Finding the biaxial strain in the (001) plane that sets the volume per atom of MgCl2 (rutile)

The target is a volume per atom of 22.04 Å³ for MgCl2 (rutile), with a tolerance of 0.05 Å³. The biaxial strain in the (001) plane is varied, and each setting is calculated with PBE+D3 in CP2K. Only the values -2, -1, 0, +1 and +2 % can be sampled in the calculations.

The search begins at 0 %, which gives 22.53 Å³.
The last value was too high. It is known that stretching a crystal usually gives it more volume. This points to −2 % as the next setting. The run gave 22.01 Å³.
The result is within the tolerance, so the search stops. In total we made two runs.
Between the runs, an interpolation puts the exact value of 22.04 Å³ at about −1.88 %.